Screening crystals of space group R3 that contain oxygen by density

Using SIESTA with WC, the density is calculated for one candidate at a time, to find which of 12 crystals of space group R3 that contain oxygen has a value of 7.89 g/cm³, within 0.10 g/cm³.

For every candidate, the mean atomic mass is already available, as shown below.

```
candidate  mean atomic mass (u)
NaNb2AgO6                  41.3
YAl3O6                     26.6
Zn4CdGeO6                  45.2
TiZn2GeO6                  34.7
ScAlGa2O6                  30.7
ScAlIn2O6                  39.8
HfCd2SnO6                  61.8
NaNb2CuO6                  36.8
ScAl2BiO6                  40.4
HfZn2SnO6                  52.4
HfTiCd2O6                  54.7
La5ScO9                    58.9
```

Previous results for crystals of space group R3 that contain oxygen indicate that the density is mostly higher where the mean atomic mass is higher. This relation guided the search. HfTiCd2O6 is calculated first, with a result of 7.33 g/cm³. The value is too low. The next choice is therefore HfCd2SnO6, which has a higher mean atomic mass of 61.8 u, and its result is 7.85 g/cm³. Since this lies within the tolerance, this crystal is the one being searched for.